The question here is which biaxial strain in the (0001) plane brings the volume per atom of InCuSe2 (P3m1) to 24.19 Å³ within 0.05 Å³. It is answered with PET-MAD-S 1.6 calculations in UPET. The choice is limited to -1, 0, +1 and +2 %, because runs were possible only at these settings.

We start at 0 %, which gives 24.54 Å³. Up to this point the value was too high. It is known that stretching a crystal usually gives it more volume, so the search moved to −1 % and obtained 24.19 Å³. This meets the target within the tolerance, which ended the search.